Which of 11 crystals of three elements has a mean nearest-neighbour distance of 2.2782 Å, within 0.0300 Å? We calculate the mean nearest-neighbour distance one candidate at a time with SevenNet-l3i5 in SevenNet.

The following table gives the known mean atomic mass for all candidates.

| candidate | mean atomic mass (u) |
|---|---|
| Hf2In2O7 (C2/m) | 63.5 |
| Si3Ge3Sn2 (Pm) | 67.4 |
| Al3As3N8 (Pm) | 29.8 |
| Co3Cu3Pt2 (P4mm) | 94.7 |
| Zr4HfO10 (Immm) | 46.9 |
| AlB2N3 (Cmc2_1) | 15.1 |
| ZrSiO4 (P2_1/c) | 30.6 |
| Cu2GeSe3 (Imm2) | 72.8 |
| LaAl2Ga2 (P-3m1) | 66.5 |
| MgCdSe2 (P3m1) | 73.7 |
| CdCoO2 (Pmmm) | 50.8 |

Earlier results for crystals of three elements show that those with a higher mean atomic mass mostly have a larger mean nearest-neighbour distance. This guides the choice of candidates.

The first result, for Co3Cu3Pt2, is 2.5438 Å. To bring the value down, the next candidate has a lower mean atomic mass. This is MgCdSe2 at 73.7 u, giving 2.6313 Å. MgCdSe2 did not follow the expected trend: its result lies further from the target. Other factors besides the mean atomic mass matter, and the search continues. To bring the value down, the next candidate has a lower mean atomic mass. This is CdCoO2 at 50.8 u, giving 2.2673 Å. With this, the crystal that was looked for is found.